Which of 14 crystals that contain tantalum has an effective electron mass of 1.78 mₑ, within 0.07 mₑ? I calculate the effective electron mass with PBE in SIESTA 5.4.2, one candidate at a time.

I list below the band gap of each candidate, as known from earlier calculations.

| candidate | structure | band gap (eV) |
|---|---|---|
| Mg2ScTaO6 | Pmm2 | 2.6 |
| TaNbAl2O8 | Immm | 1.5 |
| Ba2TaGaO6 | P4/mmm | 1.2 |
| ScTaO4 | P2_1 | 3.1 |
| TaCu3Se4 | P-43m | 1.6 |
| YTaO4 | P2/c | 4.0 |
| ScTaPd2Sn2 | R3m | 0.4 |
| TaNbO5 | Pmc2_1 | 2.6 |
| Ta2Pb2O7 | Fd-3m | 1.6 |
| TaCu3S4 | P-43m | 2.0 |
| TaNbAl2N4O2 | P1 | 2.8 |
| TaCu3Te4 | P-43m | 1.1 |
| Li2TaNbO6 | P4/m | 1.9 |
| LaTaO4 | P2/c | 3.9 |

For crystals that contain tantalum, a larger band gap has mostly gone with a larger effective electron mass in earlier results, and this guided my choice.

The first candidate is TaCu3Te4, with an effective electron mass of 0.89 mₑ. Since the value is below the target, I choose TaNbO5, whose band gap is larger at 2.6 eV. Its result is 0.73 mₑ. Contrary to the rule of thumb, TaNbO5 took the value further from the target. The band gap clearly does not decide everything, and I go on. To bring the value up, I pick YTaO4, with a larger band gap (4.0 eV), and get 1.74 mₑ. With this result, the search is complete. This is the crystal I was after.